### Finding the pressure that gives Ge (diamond) a set mean nearest-neighbour distance

We sought the pressure at which the mean nearest-neighbour distance of Ge (diamond) reached 2.452 Å to within 0.004 Å, using PBE calculations in GPAW 26.7.0. The available runs covered 0, 2, 4 and 8 GPa and no other settings.

A first run at 0 GPa gave 2.498 Å. 4 GPa came next and gave 2.450 Å. It was chosen because the value had been too high and pressure usually brings the atoms closer together. It was within the tolerance, so the search stopped there. Interpolating between runs, exactly 2.452 Å would have been reached at about 3.83 GPa.